Using VASP 6.6.1 with PBEsol, we change the biaxial strain in the (10-10) plane for Al2GaN3 (P3m1) until its mean nearest-neighbour distance lies within 0.0010 Å of 1.8921 Å. Calculations are limited to the settings -0.75, 0, +0.75 and +1.5 %.

We start at 0 % and obtain 1.9005 Å. So far the result is too high, and stretching a crystal usually moves its atoms apart. The search therefore moves to −0.75 % and obtains 1.8920 Å. That meets the target 1.8921 Å within the tolerance. Search complete after two runs.